For KZr2BiO6 (Pmm2), the strain along [010] under uniaxial stress that gives a density of 5.810 g/cm³ within 0.004 g/cm³ is determined with PBE, using CP2K. Calculations can be carried out at 0, +1.2, +2.4 and +3.6 % and at no other settings.

A first run is made at 0 % and gives 5.891 g/cm³.

The value obtained so far is too high. Since stretching a crystal usually lowers its density, +1.2 % was run next, and 5.866 g/cm³ was obtained.

By linear estimate, the target should be reached at about +3.9 %. The next run is therefore made at +3.6 %, which gives 5.810 g/cm³.

With this, 5.810 g/cm³ is reached within the tolerance, and no further setting is tried.

All runs described above are listed below in the order in which they were made.

\begin{tabular}{lr}
\hline
strain (\%) & density (g/cm³) \\
\hline
0 & 5.891 \\
1.2 & 5.866 \\
3.6 & 5.810 \\
\hline
\end{tabular}